**Selection of a crystal by effective electron mass from crystals that contain tellurium**

Which of 8 crystals that contain tellurium has an effective electron mass of 0.33 mₑ, within 0.01 mₑ, is determined with LDA in GPAW, the effective electron mass being calculated for one candidate at a time. Structures relaxed previously with r2SCAN+rVV10 were used for these calculations. Earlier calculations give the following values of the band gap for the candidates.

| candidate | structure | band gap (eV) |
|---|---|---|
| Ge3SnTeSe3 | Pm | 0.49 |
| GeSnBi4Te8 | C2/m | 0.53 |
| Ge2BiSbTe5 | P3m1 | 0.47 |
| Pb4TeSeS2 | Pm | 0.39 |
| W4Te7Se | Pm | 0.79 |
| Ge4TeSe2S | Pm | 0.69 |
| Pb2TeSe | Pmn2_1 | 0.39 |
| WTe2 | P6_3/mmc | 0.86 |

The choice is guided by earlier results for crystals that contain tellurium, in which those with a larger band gap mostly have a larger effective electron mass.

1. The first candidate is W4Te7Se, for which an effective electron mass of 0.59 mₑ is obtained.
2. As the value is too high, GeSnBi4Te8 is calculated next, its band gap being smaller at 0.53 eV. The result is 0.13 mₑ.
3. A band gap of about 0.64 eV is estimated for the target by a straight line through the last two points. Ge4TeSe2S, with 0.69 eV, comes nearest and yields 0.33 mₑ.

The target value of 0.33 mₑ is reached with this crystal, after three runs in total.